**Finding the biaxial strain in the (001) plane at which Mn4Cu4As3P (Amm2) has the volume per atom we want**

Which biaxial strain in the (001) plane brings the volume per atom of Mn4Cu4As3P (Amm2) to 12.843 Å³? We accept anything within 0.030 Å³. To find out, we run PBEsol in Quantum ESPRESSO. The catch is that runs exist for -2, -1, 0, +1 and +2 % and for nothing in between.

We start at 0 %. The result is 13.028 Å³. Right now we are too high. From physics, stretching a crystal usually gives it more volume. So the next run should use -2 %. That run gives 12.662 Å³. The last two runs define a straight line. That line reaches the target around -1.0 %. So we go to -1 %, which gives 12.842 Å³. That is close enough to the target. The search took three runs.

Every run described above is in the next table. The rows follow the order of the runs.

| strain (%) | volume per atom (Å³) |
|---|---|
| 0 | 13.028 |
| -2 | 12.662 |
| -1 | 12.842 |